Among 11 crystals of space group Aem2, we look for one with a volume per atom of 28.7 Å³, within 0.3 Å³. Each candidate is calculated in turn with PBEsol in GPAW. The candidates and their known mean atomic masses are as follows.

| candidate | mean atomic mass (u) |
|---|---|
| ZnCu2GeTe4 | 97 |
| ZnCu2SiTe4 | 91 |
| ZnCu2PbTe4 | 114 |
| GaAgTeS | 84 |
| CdCu2SnTeSe3 | 90 |
| CaZrTiPbO6 | 48 |
| CuAg2AsS4 | 60 |
| CdAg2GeSe4 | 90 |
| CdAg2SnSe4 | 95 |
| GaInAs2 | 84 |
| Zn2AlCuTe4 | 91 |

Previous work on crystals of space group Aem2 shows that their mean atomic masses and volumes per atom mostly increase together, which guides the selection.

Starting with ZnCu2SiTe4, we obtain a volume per atom of 26.1 Å³.

This is too low, so a crystal with a higher mean atomic mass is next: ZnCu2GeTe4, with 97 u. It gives 26.6 Å³.

Since the value falls short of the target, ZnCu2PbTe4 follows, with a higher mean atomic mass of 114 u. It yields 28.7 Å³.

This result lies within the tolerance, which identifies the crystal being searched for.